We want to find the strain along [010] under uniaxial stress that brings the minimum optical phonon frequency of TaW (Cmmm) to 125 cm⁻¹, within 1 cm⁻¹. The minimum optical phonon frequency is calculated with MACE-MPA-0, using MACE 0.3.16. The available settings are limited to -4.5, -3, -1.5 and 0 %, and no runs are possible between or beyond them.

At 0 %, the first calculation gives 130 cm⁻¹. The starting setting sat at the edge of what is available, and the value it produced is too high. That leaves only settings on one side. Running −3 % next gives 125 cm⁻¹. That is within the accepted range of the target, so the search finishes here.